**Finding the biaxial strain in the (001) plane that gives CrSi (P2_13) a target mean nearest-neighbour distance**

This search asks at which biaxial strain in the (001) plane the mean nearest-neighbour distance of CrSi (P2_13) reaches 2.290 Å, within 0.001 Å. PBEsol calculations in GPAW answer it. The data set contains runs at 0, +1, +2 and +3 % only.

Starting at +2 %, the calculation gives 2.309 Å. The value so far is too high. Since stretching a crystal usually moves its atoms apart, the search moves to 0 %, which gives 2.291 Å. The result is close enough to the target, and no further run is needed.